**Tuning the uniaxial stress of Ni2Pt2Si3Ge (Pm) by varying the strain along [010] under uniaxial stress**

For Ni2Pt2Si3Ge (Pm), which strain along [010] under uniaxial stress gives a uniaxial stress of -1.51 GPa, to within 0.10 GPa? Calculations with MACE-MPA-0, run in MACE, will tell us. Calculations can only be run at the following settings: -1.6, -0.8, +0.8 and +1.6 %.

The first calculation is made at +1.6 % and gives 1.39 GPa. The current value is too high, and more stretching needs more tensile stress. This points towards +0.8 %, where the result is 0.70 GPa.

A straight line through the last two runs reaches the target at about -1.76 %. The nearest available setting is -1.6 %, which gives -1.45 GPa. This is within the tolerance, so the search stops here.